## Adjusting biaxial strain in the (10-10) plane to reach a target density of states near the Fermi level in Tl2Ni3S2 (R-3m)

Calculations at the PBEsol level in VASP are used here to find at which biaxial strain in the (10-10) plane the density of states near the Fermi level of Tl2Ni3S2 (R-3m) equals 0.631 states/eV per atom, within 0.005 states/eV per atom. For now, the runs are limited to the settings -3, -1.5, 0, +1.5 and +3 %.

The first run, at 0 %, gives 0.617 states/eV per atom.

Next comes +3 %, because the value is too low and one run alone does not tell which way to go. This gives 0.660 states/eV per atom.

Using a straight line through the two latest results gives about +1.0 %, and the run at +1.5 %, the nearest setting, gives 0.642 states/eV per atom.

At this point the search stops with no setting inside the tolerance. For the neighbours 0 % and +1.5 % the results enclose 0.631 states/eV per atom, and the nearer one is +1.5 %, with 0.642 states/eV per atom. Drawing a straight line between the two results gives about +0.8 % for the target.